Which thickness of a film with (110) faces brings GaAs (zinc blende) to the target ionisation energy?

Using WC in SIESTA 5.4.2, we look for the thickness of a film with (110) faces at which GaAs (zinc blende) has an ionisation energy of 4.834 eV, give or take 0.006 eV. Calculations are only available at the following settings: 4, 8, 12.1 and 16.1 Å.

We start at 8 Å, which gives 4.901 eV. The result is too high, and with just one run the direction is unclear. We therefore try 12.1 Å, which gives 4.849 eV. The last step went the right way but not far enough, so we go further, to 16.1 Å. That gives 4.833 eV. This is close enough to the target of 4.834 eV, and the search ends after three runs.